**Progress report: share of Ge replaced by Si and the band gap of Ge2N2O (Imm2)**

The aim of this search is the share of Ge replaced by Si that brings the band gap of Ge2N2O (Imm2) to 3.5 eV within 0.1 eV. All runs use PBE in the unnamed plane-wave code. For this question I am limited to the settings 0, 25, 50, 75 and 100 %, and I cannot place runs between them.

My first calculation was at 25 %. The result is 3.0 eV. The value is below the target, and with a single point I cannot tell which way to move. I tried 0 % next and got 2.4 eV.

Drawing a straight line through the last two results, I estimate the target at roughly 46 %. I ran the closest available setting, 50 %, and got 3.5 eV. This meets the target within the tolerance, so I concluded the search after three runs.